Among 10 crystals of space group P-6m2 that contain platinum, I looked for one with a volume per atom of 12.802 Å³, give or take 0.600 Å³. Each candidate was calculated separately with r2SCAN in the unnamed plane-wave code. The mean atomic mass is already known for every candidate:

\begin{tabular}{lr}
\hline
candidate & mean atomic mass (u) \\
\hline
PtRu9 & 110.5 \\
Pt3Ru3W2 & 157.0 \\
SrPtSb & 134.8 \\
Pt3Ir & 194.4 \\
PtRu5 & 116.7 \\
Ba2AuPtAs2 & 136.1 \\
Cu6PtRh & 84.9 \\
Cu3Pt & 96.4 \\
PdPtRu2Si2 & 93.3 \\
Cu5Pt3 & 112.9 \\
\hline
\end{tabular}

What helps here is that, in earlier results for crystals of space group P-6m2 that contain platinum, a higher mean atomic mass has mostly come with a larger volume per atom. So the mean atomic mass can guide which one to check. I started with SrPtSb, which gives 26.984 Å³. Too high. Moving to a lower mean atomic mass, the next candidate is Cu6PtRh (84.9 u), which gives 12.323 Å³. So the answer is Cu6PtRh, with 12.323 Å³ (12.802 Å³ wanted), found after two runs.